## Target volume per atom search across crystals that contain iron

We search 11 crystals that contain iron for one with a volume per atom of 13.1 Å³, give or take 0.3 Å³, running PBE in VASP for one candidate at a time.

Known beforehand for all candidates, the mean atomic mass is:

\begin{tabular}{lr}
\hline
candidate & mean atomic mass (u) \\
\hline
Hf4FeSb2 (I4/mcm) & 144.8 \\
FeNi2Mo (P4/mmm) & 67.3 \\
NdHoFeSi2 (C2/m) & 84.2 \\
DyTiFe5Co6 (Imm2) & 64.9 \\
Fe6AgP4 (P-6m2) & 51.5 \\
YFeBi2O6 (R3) & 65.9 \\
Hf3Fe4Si6 (I4/mmm) & 71.3 \\
Cd9Fe3Si (P6\_3/mmc) & 92.9 \\
FeCo2WP2 (Pmc2\_1) & 69.9 \\
HfFeSb (Pmc2\_1) & 118.7 \\
FeCoP (Pnma) & 48.6 \\
\hline
\end{tabular}

For crystals that contain iron, earlier results link a higher mean atomic mass to a larger volume per atom in most cases. That guides which candidate comes next. Starting candidate FeCoP. Result: 10.9 Å³. That is too low, so we move to a crystal with a higher mean atomic mass: YFeBi2O6, at 65.9 u. It gives 14.6 Å³. We fit a straight line to the last two results and find a mean atomic mass of about 58.9 u. Among the rest, DyTiFe5Co6 (64.9 u) is nearest. It gives 12.7 Å³. The search ends with no match after three runs. Judging by the results and the guiding rule, the wanted mean atomic mass lies between 64.9 u and 65.9 u, but the untried candidates offer nothing there. The best result remains 12.7 Å³ for DyTiFe5Co6.